The question addressed here is which of 10 crystals that contain lanthanum has a band gap of 4.012 eV, within 0.100 eV. The band gap is calculated with PBEsol in GPAW 26.7.0 for one candidate at a time. Earlier calculations have already provided the formation energy for every candidate, and these values are collected below.

<table>
<tr><th>candidate</th><th>structure</th><th>formation energy (eV/atom)</th></tr>
<tr><td>La2YNbO7</td><td>Ama2</td><td>-3.3980</td></tr>
<tr><td>La2Ru6SiGe3</td><td>P-6m2</td><td>-0.4836</td></tr>
<tr><td>LiLaZn4Ge4</td><td>P4mm</td><td>-0.2862</td></tr>
<tr><td>LaAl2BiO6</td><td>R32</td><td>-2.7547</td></tr>
<tr><td>LaNbO4</td><td>Cmmm</td><td>-2.9455</td></tr>
<tr><td>LaLuY2O6</td><td>Pm</td><td>-3.5433</td></tr>
<tr><td>La2NiRuO6</td><td>P4/mmm</td><td>-2.1686</td></tr>
<tr><td>NaLaZr2O6</td><td>P4/mmm</td><td>-3.2287</td></tr>
<tr><td>LaBiSe2O</td><td>P4/nmm</td><td>-1.7428</td></tr>
<tr><td>LaYB4C4</td><td>P4/m</td><td>-0.4704</td></tr>
</table>

For crystals that contain lanthanum, earlier results indicate that a higher formation energy mostly comes with a smaller band gap. This relation is used to direct the search.

The search opens with LiLaZn4Ge4, for which the band gap comes to 0.000 eV.

The result lies below the target, so the next candidate should have a lower formation energy. This is LaLuY2O6, whose formation energy is -3.5433 eV/atom, and it yields 3.947 eV.

With this result, the crystal in question is identified as the one that was sought, after two runs in total.